## Target maximum atomic spin moment for TiVTe2Se2 (single layer): scan of biaxial strain in its plane

Calculations with PBE in GPAW determine the biaxial strain in its plane that brings the maximum atomic spin moment of TiVTe2Se2 (single layer) to 1.065 μB within 0.009 μB. Structures were relaxed beforehand with PBEsol. Only the settings -2, -1, 0, +1 and +2 % are available for runs.

Run 1 at 0 %: 1.161 μB. The value is too high, and the direction is not yet known. A second run at +1 % gives 1.203 μB. The last two runs, joined by a straight line, put the target near -2.3 %. At -2 %, the closest setting available: 1.062 μB. That matches 1.065 μB within tolerance, and the search stops here, after three runs.